### Adjusting biaxial strain in the (010) plane to reach a chosen density in TaNO (P2_1/c)

Task: find the biaxial strain in the (010) plane at which the density of TaNO (P2_1/c) reached 11.081 g/cm³, within 0.020 g/cm³. Calculations were run with LDA in VASP 6.6.1. Runs were possible only at -0.8, 0, +0.8 and +1.6 %.

The series began at 0 %, with a result of 11.197 g/cm³. The value so far was too high. Since stretching a crystal usually lowers its density, the next run used +1.6 %, on the side this pointed to, and gave 10.971 g/cm³.

A linear estimate placed the target at about +0.82 %. The run was made at +0.8 % instead, as the nearest possible setting, and gave 11.083 g/cm³. The search ended here, since the result was inside the tolerance. Total: three runs.